Our target is a band gap of 2.950 eV, within 0.200 eV, among 9 crystals of space group P4/mmm that contain fluorine. Candidates are calculated one at a time with PBE in Elk. Before the calculations reported here, each structure was relaxed with PBEsol.

The mean atomic mass of each candidate is already available, as the following table shows.

```
candidate	mean atomic mass (u)
CsKF2	52.5
CsAgClF	73.8
CsNaF2	48.5
CsRbClF	68.2
CsAgF2	69.7
CsTlF2	93.8
SrCaF4	33.9
CaF2	26.0
SrMgF4	31.3
```

For crystals of space group P4/mmm that contain fluorine, earlier results indicate that the band gap is mostly smaller where the mean atomic mass is higher. We rely on this when choosing candidates.

1. Calculating CsRbClF first, we find a band gap of 4.599 eV.
2. The value lies above the target, so we move to CsTlF2, whose higher mean atomic mass of 93.8 u should help. It gives 3.048 eV.

This is within the tolerance of the target value, so this crystal is the one we were looking for, found after two runs.